Search among 8 crystals that contain rubidium for one with a refractive index of 1.65, with a tolerance of 0.01. The refractive index of each candidate is calculated in turn, with PBE in the unnamed plane-wave code.

Previous calculations give these minimum direct gaps for the candidates.

| candidate | structure | minimum direct gap (eV) |
|---|---|---|
| RbBe2BO3F2 | R32 | 5.9 |
| RbF | rock salt | 5.6 |
| Rb2ZrCl6 | Fm-3m | 3.6 |
| Rb2SnCl6 | Fm-3m | 2.5 |
| RbI | rock salt | 3.8 |
| RbGaF4 | I-4m2 | 5.4 |
| RbTlSnF6 | P3m1 | 5.0 |
| RbKCl2 | P4/mmm | 4.9 |

Guiding the choice: in earlier results for crystals that contain rubidium, those with a larger minimum direct gap mostly had a lower refractive index. Starting with RbGaF4, the result is 1.39. The result lies below the target, so the search moves to a smaller minimum direct gap. Rb2SnCl6, at 2.5 eV, gives 1.65. This is the crystal we were looking for, so the search stops here.